**A search over point defects in crystals that contain tin for a target change in volume per atom**

We have 12 point defects in crystals that contain tin. We want one with a change in volume per atom of −4.83 %, give or take 0.20 %. Each candidate is calculated separately with PBE+D3(BJ) in VASP.

From earlier calculations, we already know the distance to the site's neighbours of each candidate. Here they are.

| candidate | crystal structure | defect | mean distance to neighbours (Å) |
|---|---|---|---|
| SnS2 | P6_3mc | N-doped, cell of 24 atoms | 2.2164 |
| SnPbI4 | R-3m | Sb-doped, cell of 24 atoms | 3.1365 |
| Sn4Se7S | P3m1 | I-doped, cell of 36 atoms | 3.0792 |
| HfSn2S6 | C2/m | As-doped, cell of 27 atoms | 2.7008 |
| HfSnS4 | P3m1 | As-doped, cell of 24 atoms | 2.6794 |
| TiSnS4 | P3m1 | Ga-doped, cell of 24 atoms | 2.4598 |
| TiSn2S6 | C2/m | Bi-doped, cell of 27 atoms | 2.7353 |
| ZrTiSn2S8 | P3m1 | Ga-doped, cell of 36 atoms | 2.4731 |
| TaSnSe4 | P-3m1 | Al-doped, cell of 24 atoms | 2.5489 |
| PtSnSeS3 | Pm | Ga-doped, cell of 24 atoms | 2.5058 |
| TiSnTe4 | P3m1 | Ga-doped, cell of 24 atoms | 2.7999 |
| PtSnS4 | P3m1 | 6.25% N | 2.1525 |

We can lean on earlier results for point defects in crystals that contain tin. In those, the change in volume per atom is mostly larger where the distance to the site's neighbours is larger. So we pick candidates with that in mind.

We start with Bi-doped TiSn2S6. The result is −0.02 %. The result is too high, so the next distance to the site's neighbours should be smaller. PtSnS4 with 6.25% N has 2.1525 Å. It gives −4.81 %. That is close enough to the target. This crystal is the one, and it took two runs to find.